This section identifies which of 9 crystals that contain neodymium reaches a volume per atom of 19.9 Å³ to within 0.4 Å³. Each candidate is calculated in turn with PBE+U in VASP 6.6.1. The candidates and their known mean atomic mass are as follows.

```
candidate,structure,mean atomic mass (u)
Nd2EuMn11B4,P6/mmm,60.44
Li9Nd7Gd4Pd4,Cmmm,88.62
Nd3HfFe5O14,P321,48.45
Nd2Mn3Sb3O14,C2/m,47.39
Ca3NdMn2O8,P4mm,35.88
NdEuC12,Fm-3m,31.45
Nd2EuPd5Sn5,C2/m,120.47
Nd2EuS4,I-42d,81.24
Ba2NdFe3O7,Fmmm,53.73
```

For crystals that contain neodymium, earlier results indicate that the volume per atom is mostly larger where the mean atomic mass is higher. This trend guides the search.

For Nd3HfFe5O14, the first candidate, the volume per atom comes out as 13.5 Å³. This is below the target, so a crystal with a higher mean atomic mass is next: Nd2EuS4, with 81.24 u. It gives 23.2 Å³. A straight line through the last two results puts the target at a mean atomic mass of about 70.08 u. Of the remaining candidates, Nd2EuMn11B4 comes nearest (60.44 u), and it gives 13.6 Å³. The search ended without a match. The results so far and the rule that guided the search place the wanted crystal at a mean atomic mass between 60.44 u and 81.24 u, but none of the untried candidates falls in that range. The closest value came from Nd2EuS4, at 23.2 Å³.